Using HSE06 in the unnamed code, we search for the thickness of a film with (010) faces at which the density of states near the Fermi level of ScWO4 (Cmmm) equals 0.307 states/eV per atom to within 0.002 states/eV per atom. All crystal structures had first been relaxed with r2SCAN, and the calculations were then carried out on those structures. We should keep in mind that runs are possible only at 3.5, 6.9, 10.4 and 13.9 Å.

The first run, at 13.9 Å, gives 0.224 states/eV per atom. A value that is too low at an end of the range tells us which way to go, since settings exist on one side only. The next step is 10.4 Å, and this run gives 0.245 states/eV per atom.

The direction was right and the step too short, so we continue to 3.5 Å and find 0.312 states/eV per atom. With the target enclosed by the runs at 3.5 Å and 10.4 Å, we choose 6.9 Å, which lies between them, and the calculation gives 0.308 states/eV per atom. That falls within the tolerance, so no further runs are needed, and the search is complete after four runs.

To summarise the procedure, the table lists every run described so far, in the sequence in which it was performed.

| thickness (Å) | DOS within 0.2 eV of the Fermi level (states/eV per atom) |
|---|---|
| 13.9 | 0.224 |
| 10.4 | 0.245 |
| 3.5 | 0.312 |
| 6.9 | 0.308 |